Calculations with PET-OMat-S+D3(BJ) in UPET 0.3.1, done one candidate at a time, were used to find which of 13 crystals that contain strontium has a volume per atom of 39.7 Å³, within 1.0 Å³.

For guidance, the known mean atomic mass of every candidate is listed below.

| candidate | mean atomic mass (u) |
|---|---|
| Sr2ZrTiO6 (P4/mmm) | 41.03 |
| SrScGeH (P-6m2) | 51.55 |
| BaSrTiSnO6 (Pmmm) | 48.75 |
| SrBiBrO2 (Cmcm) | 81.70 |
| Sr2CaGa3Sn3H3 (R3) | 65.30 |
| Sr3BiAs (Pm-3m) | 109.35 |
| BaSrCd4As4 (P-3m1) | 97.43 |
| SrMg2As2 (P-3m1) | 57.21 |
| SrAlGeH (P3m1) | 47.06 |
| SrCaTi2O6 (Fm-3m) | 31.94 |
| SrTiO3 (R3m) | 36.70 |
| CsSrICl2 (P4mm) | 83.67 |
| BaSrZrHfO6 (Pmmm) | 59.07 |

The choice is guided by earlier results for crystals that contain strontium, where a higher mean atomic mass mostly came with a larger volume per atom. BaSrCd4As4 first: 26.2 Å³. Too low, so next a crystal with a higher mean atomic mass: Sr3BiAs (109.35 u), which gives 39.2 Å³. This crystal meets the target within the tolerance. Total: two runs.